## Finding the share of P replaced by N that gives Ga5AsP4 (Cm) the wanted lattice parameter a

The question here is at which share of P replaced by N the lattice parameter a of Ga5AsP4 (Cm) reaches 13.018 Å, within 0.090 Å. Calculations with PBE in VASP are used to answer it. Only the settings 0, 25, 50, 75 and 100 % can be used for the calculations.

At 25 %, the first calculation gives 12.584 Å. The result is too low. To see which way to move, a second run is made at 50 %, giving 12.206 Å. The direction was wrong. A run on the other side, at 0 %, gives 13.022 Å. This is within the tolerance, so the search ends here after three runs.

All of the runs described above appear in the table below, listed in order of execution.

\begin{tabular}{lr}
\hline
share replaced (\%) & a (Å) \\
\hline
25 & 12.584 \\
50 & 12.206 \\
0 & 13.022 \\
\hline
\end{tabular}